Which of 11 crystals that contain lead has a longitudinal speed of sound of 2.69 km/s, within 0.07 km/s? The longitudinal speed of sound is calculated with PET-MAD-S 1.6 in UPET, one candidate at a time.

Earlier calculations give the mean nearest-neighbour distance of each candidate. The table lists these values.

\begin{tabular}{lrr}
\hline
candidate & structure & mean nearest-neighbour distance (Å) \\
\hline
Al2Pb & Immm & 2.8766 \\
Sn5PbTe6 & C2/m & 3.1904 \\
MgPbS2 & R-3m & 2.7400 \\
YPb2 & P6/mmm & 3.2289 \\
Cs2CdPbBr6 & Fm-3m & 3.0416 \\
SrPbF4 & R-3m & 2.5215 \\
CdSnPb2S4 & P4/mmm & 2.9131 \\
Nb2PbO6 & P-31m & 2.0543 \\
SiSn2Pb & P-4m2 & 2.7130 \\
Cs2SrPbF6 & Fm-3m & 2.5839 \\
SnPb4Se5 & I4/mmm & 3.0561 \\
\hline
\end{tabular}

Among crystals that contain lead, earlier results link a larger mean nearest-neighbour distance to a lower longitudinal speed of sound in most cases. This guides the search. For MgPbS2, the first candidate, the longitudinal speed of sound is 4.52 km/s. Too high. The next candidate should have a larger mean nearest-neighbour distance. YPb2, at 3.2289 Å, gives 2.67 km/s. This meets the target of 2.69 km/s, so the search ends here.